# A target effective electron mass among crystals of space group P3m1

The task is to identify which of 10 crystals of space group P3m1 reaches an effective electron mass of 0.70 mₑ within 0.01 mₑ. Calculations with mBJ in VASP 6.6.1 treat one candidate at a time. The crystal structures used in these calculations had previously been relaxed with r2SCAN. Earlier calculations give the minimum direct gap of each candidate, listed in the following table.

```
candidate,minimum direct gap (eV)
Cd2Hg2SeS3,1.2
Sc2InBN4,1.7
YScGaN3,2.6
Al2GaB3N6,4.6
CdZnS2,2.6
HgPbS2,1.7
ZnPbS2,2.3
Mg4TeSe3,2.9
CdPbS2,2.7
LaYIn2O6,3.1
```

For crystals of space group P3m1, earlier results indicate that the minimum direct gap and the effective electron mass mostly rise together: a larger minimum direct gap tends to accompany a larger effective electron mass. The choice of candidates follows this.

The first candidate is ZnPbS2, with an effective electron mass of 0.60 mₑ.

The result lies below the target. The search therefore moves to Mg4TeSe3, whose minimum direct gap is larger at 2.9 eV, and obtains 0.27 mₑ.

With Mg4TeSe3, the result moved away from the target. The minimum direct gap is therefore not all that counts, and further candidates are needed. Because the result is too low, Al2GaB3N6 is calculated next. Its minimum direct gap of 4.6 eV is larger, and it yields 0.70 mₑ.

With this result the search for a crystal matching 0.70 mₑ is complete.